Identifying a crystal with a set minimum direct gap among crystals of space group Amm2

Among 8 crystals of space group Amm2, we search for one with a minimum direct gap of 1.301 eV within 0.090 eV. Candidates are computed one by one using rSCAN in VASP.

For each candidate, the mean nearest-neighbour distance from earlier calculations is shown below.

| candidate | mean nearest-neighbour distance (Å) |
|---|---|
| Al4As3P | 2.42 |
| TaPb2BiO6 | 2.07 |
| NaLaTi2S6 | 2.43 |
| In4As3P | 2.60 |
| Ga4As3P | 2.41 |
| BaTiO3 | 2.07 |
| YSc3In2N6 | 2.25 |
| BaCaHf2O6 | 2.15 |

Among crystals of space group Amm2, a larger mean nearest-neighbour distance has mostly gone with a smaller minimum direct gap in earlier results. The choice of candidates follows this trend. We begin with In4As3P, obtaining 0.240 eV. Since the value is too low, NaLaTi2S6 is tried next, having a smaller mean nearest-neighbour distance of 2.43 Å. It yields 0.807 eV. A straight line through the last two results puts the target at a mean nearest-neighbour distance of about 2.28 Å. Closest among those left is YSc3In2N6 (2.25 Å), which gives 1.284 eV. The result matches the target of 1.301 eV, so this crystal is the one sought.